This section locates the biaxial strain in the (0001) plane at which the calculated volume per atom of Sc4InN5 (R-3m) equals 11.82 Å³, within 0.02 Å³. All runs use PBE in VASP 6.6.1. The accessible settings are restricted to 0, +0.8, +1.6 and +2.4 %.

Starting from +1.6 %, the calculation gives 12.13 Å³. +0.8 % is chosen next because the value is too high and stretching a crystal usually gives it more volume. This run gives 11.98 Å³. A linear estimate from the last two points places the target near -0.05 %. We run the closest setting, 0 %, and obtain 11.83 Å³. The result is close enough to the target of 11.82 Å³, so no further runs are needed.

For reference, each run is listed below in order of execution.

| strain (%) | volume per atom (Å³) |
|---|---|
| 1.6 | 12.13 |
| 0.8 | 11.98 |
| 0 | 11.83 |